Question: which pressure gives Cd2SnTeSe2 (P3m1) a lattice parameter a of 4.0435 Å, within 0.0050 Å? It is answered by runs with PBEsol in VASP. Results can be obtained for 0, 1.5, 3, 4.5 and 6 GPa, and for no other settings.

At 0 GPa, the first run gives 4.1497 Å. So far the result is too high, and pressure usually shortens the lattice parameters. This points to 3 GPa as the next setting. It gives 4.0922 Å. From the last two runs, a linear estimate gives about 5.5 GPa. Of the settings available, 6 GPa is nearest: 4.0460 Å. Here the result meets the target of 4.0435 Å within the tolerance, and the search is finished.